# Selecting from films that contain tin by ionisation energy

Among 9 films that contain tin, one with an ionisation energy of 4.44 eV (tolerance 0.10 eV) is sought. Candidates are calculated one after the other with PBE in VASP.

Previous calculations have established the mean nearest-neighbour distance of each candidate. These values are collected here.

| candidate | crystal structure | film | mean nearest-neighbour distance (Å) |
|---|---|---|---|
| TiSnO4(100) | Cmmm | 10.0 Å | 1.9577 |
| SnPb2SeS2(11-20) | P3m1 | 6.4 Å | 2.6589 |
| PbSnS2(11-20) | R-3m | 4.2 Å | 2.6619 |
| SnSiO4(100) | P-42_1m | 9.1 Å | 1.7673 |
| Cs2SnCl6(100) | Fm-3m | 11.4 Å | 2.7402 |
| CdSnSb2(11-20) | R3m | 9.4 Å | 2.8168 |
| SrSnO3(100) | Pnma | 5.8 Å | 2.1105 |
| SnSe2(001) | Fd-3m | 5.5 Å | 2.6357 |
| TiSnS4(110) | Imma | 5.1 Å | 2.3656 |

Earlier results for films that contain tin show that those with a larger mean nearest-neighbour distance mostly have a lower ionisation energy. This guides the choice of the next candidate.

For TiSnS4(110), the first crystal calculated, the result is 6.05 eV.

That is above the target, so we choose Cs2SnCl6(100), whose mean nearest-neighbour distance of 2.7402 Å is larger. It gives 7.13 eV.

Against expectation, the result for Cs2SnCl6(100) is further off. The mean nearest-neighbour distance is only a rough guide, and the search proceeds. Since the value is too high, the next candidate is CdSnSb2(11-20), with a larger mean nearest-neighbour distance of 2.8168 Å. Its result is 4.54 eV.

It matches the target of 4.44 eV within the tolerance, and the search stops after three runs.